## Finding a crystal with a chosen work function among films that contain aluminium

In this example we had 12 films that contain aluminium and wanted to find one with a work function of 4.94 eV, within 0.05 eV. We calculated the work function with PBEsol in GPAW, one candidate at a time. For each candidate, the mean nearest-neighbour distance was available from earlier calculations, and we gathered these values into the table below.

```
candidate,crystal structure,film,mean nearest-neighbour distance (Å)
AlCu(110),P4/mmm,4.0 Å,2.52
Al5Cu3Ag2(010),C2/m,8.3 Å,2.51
Al3Rh(110),P4/mmm,10.1 Å,2.61
Al6Cu(100),C2/m,5.6 Å,2.70
AlGaCo2(110),–,"8 Å, Al at the surface",2.42
TiAl5AgW2(010),Fmm2,13.5 Å,2.62
TaAlSi(001),–,"8 Å, Al at the surface",2.67
BaAl4(100),I4/mmm,4.5 Å,2.83
TaAlGa2(100),–,"8 Å, Al at the surface",2.67
NaAlGe(100),P4/nmm,10.4 Å,2.75
ZnAl4Ni(100),I422,9.1 Å,2.43
AlPd(110),CsCl type,6.5 Å,2.59
```

We used a trend seen in earlier results for films that contain aluminium: those with a larger mean nearest-neighbour distance mostly had a smaller work function. This guided which candidate we picked.

The first candidate was Al3Rh(110), and its work function came out as 4.56 eV. The result was below the target. We therefore picked AlCu(110), with a smaller mean nearest-neighbour distance of 2.52 Å, and got 4.56 eV. We were below the target. Following the rule of thumb, we tried AlGaCo2(110), whose mean nearest-neighbour distance of 2.42 Å is smaller. The result was 4.95 eV. The value lay within the tolerance, so this crystal was the one, and the search was complete after three runs.